Among 10 films with (001) faces, we looked for an ionisation energy of 8.048 eV to within 0.100 eV, calculating one candidate at a time with HSE06@PBE in GPAW 26.7.0. The crystal structures had been relaxed with PBE before these calculations. From earlier calculations we had the following values of band gap for the candidates.

```
candidate      crystal structure                     film  band gap (eV)
HfO2(001)                 rutile                    9.7 Å           5.50
ZnF2(001)                 rutile                    7.9 Å           5.87
AlGaO3(001)                 C2/m                   16.8 Å           3.24
Ba2HfO4(001)              I4/mmm                   13.6 Å           4.05
PbSe(001)              rock salt                   12.4 Å           1.40
BaWO4(001)                I4_1/a                    6.5 Å           6.38
Hf5Se2O8(001)                  –  13 Å, Se at the surface           3.36
AgBr(001)              rock salt                   14.6 Å           2.10
KF(001)                rock salt                   13.6 Å           7.11
CaO(001)               rock salt                    4.8 Å           4.01
```

Among films with (001) faces, a larger band gap had mostly gone with a higher ionisation energy in earlier results, and we chose candidates accordingly.

A first calculation for Hf5Se2O8(001) gave 6.804 eV. This was too low, so a crystal with a larger band gap came next: HfO2(001), whose band gap is 5.50 eV. It gave 7.265 eV. The value was below the target. We moved to a larger band gap and took BaWO4(001) (6.38 eV), which gave 8.062 eV. That matched the target of 8.048 eV, and no further crystals were checked.